**A crystal with the wanted estimated Vickers hardness among crystals of three elements**

Which of these 13 crystals of three elements has an estimated Vickers hardness of 12.9 GPa, within 0.8 GPa? I calculated the estimated Vickers hardness one candidate at a time with LDA in the unnamed plane-wave code.

From earlier calculations, the bulk modulus of each candidate is already known:

| candidate | structure | bulk modulus (GPa) |
|---|---|---|
| Ga4PN3 | P-43m | 157.21 |
| In4SbP3 | P-43m | 62.95 |
| B4P3N | Cm | 198.83 |
| Si2Sn3C | I-4m2 | 79.17 |
| SiSn3C4 | P-43m | 162.83 |
| Si7SnC8 | F-43m | 215.52 |
| Al2AsP | P3m1 | 82.45 |
| In4PN3 | P-43m | 118.44 |
| Al4PN3 | P-43m | 162.63 |
| In4SbN3 | P-43m | 101.74 |
| In4As3P | P-43m | 62.31 |
| Ga2AsP | P3m1 | 81.80 |
| Si7Ge8Sn | F-43m | 79.82 |

Guide for the choice: in earlier results for crystals of three elements, those with a higher bulk modulus mostly also have a higher estimated Vickers hardness. First candidate: In4SbN3. Its estimated Vickers hardness comes out at 4.0 GPa. The result is below the target, so the next candidate should have a higher bulk modulus. SiSn3C4 has 162.83 GPa and comes out at 16.0 GPa. A linear estimate from the two most recent results suggests a bulk modulus of approximately 147.05 GPa. The nearest remaining candidate is Ga4PN3, with 157.21 GPa, which yields 12.8 GPa. This result fits, so this crystal is the answer and the search ends.